We want the band gap of MgPb2SeS2 (P-3m1) to come to 0.525 eV, within 0.020 eV, by changing the biaxial strain in the (0001) plane. Calculations with LDA (VWN) in FLEUR MaX-R8.1 show when it does. Before these calculations, the structures had been relaxed with a different method, PBEsol. Only the settings 0, +1, +2 and +3 % are available for runs.

The first run, at 0 %, gives 0.213 eV. The first result, taken at an end of the range, was too low. That leaves settings on one side only, so we go on with +1 %, which yields 0.345 eV. A straight line through the last two runs reaches the target at about +2.4 %. The nearest available setting is +2 %, which gives 0.463 eV. Closer, but not there yet, so the next run goes on to +3 %: 0.518 eV. The result is within the tolerance, so no more runs are needed. The search took four runs.